The search covers 15 crystals of space group P3m1. Target: a density of 5.3 g/cm³, tolerance 0.2 g/cm³. Each candidate is calculated separately with GFN1-xTB in tblite.

The table below gives the mean atomic mass of every candidate, which is known beforehand.

| candidate | mean atomic mass (u) |
|---|---|
| NbW2MoS8 | 67.8 |
| Al4Ga2As5N | 53.0 |
| Al2InP3 | 43.6 |
| TaW3SeS7 | 86.3 |
| AlInAs2 | 72.9 |
| SiGe3 | 61.5 |
| Al2Ga6SbAs7 | 69.9 |
| Si2GeSn | 61.9 |
| NbMo3Se7S | 80.5 |
| Ga2In2As3P | 78.1 |
| TiSi4C5 | 22.0 |
| Si6GeSn | 45.0 |
| Ga2InAsP2 | 65.2 |
| Si4GeSn | 50.6 |
| Si12Sn3C | 44.1 |

The choice of candidate follows a trend seen in earlier results for crystals of space group P3m1. There, a higher mean atomic mass mostly comes with a higher density. The search starts with Al4Ga2As5N, which gives 4.3 g/cm³. The last value is too low. Moving to a higher mean atomic mass, the next candidate is Ga2InAsP2, with 65.2 u. It gives 4.6 g/cm³. Since the value falls short of the target, AlInAs2 is chosen next for its higher mean atomic mass of 72.9 u. Result: 5.0 g/cm³. Joining the last two results by a straight line gives a mean atomic mass of roughly 78.7 u for the target. The closest candidate left is Ga2In2As3P, with 78.1 u. It gives 5.2 g/cm³. The target of 5.3 g/cm³ is met by this crystal, and the search stops here.